This search looks for a crystal with a volume per atom of 14.9 Å³, within 0.3 Å³, among 10 crystals that contain hafnium. Each candidate is calculated separately with PBE as implemented in VASP 6.6.1. Known values of the mean atomic mass are available for all candidates and are given in the following table.

```
candidate,structure,mean atomic mass (u)
Hf2AlN3,P-3m1,71
HfWSi3,P-4m2,89
Hf2B3,Pm-3m,78
Hf3NbO2,P6/mmm,110
HfTiTaMo,P1,126
Hf4C,I-43m,145
HfWSi3,P-6m2,89
Hf2BeCN2,P4/mmm,68
HfPd,CsCl type,142
Hf3NbO,Pm-3m,129
```

Earlier results for crystals that contain hafnium show that those with a higher mean atomic mass mostly have a larger volume per atom. This guides the choice of candidates. HfWSi3 (P-4m2) is calculated first. Its volume per atom is 19.6 Å³. The result is too high. The next candidate therefore has a lower mean atomic mass: Hf2BeCN2, at 68 u, which gives 10.9 Å³. A straight line through the last two results places the target at a mean atomic mass of about 78 u. Of the remaining candidates, Hf2B3 comes closest, at 78 u, and gives 14.7 Å³. With this result the target of 14.9 Å³ is met within the tolerance, and the search among the crystals ends here.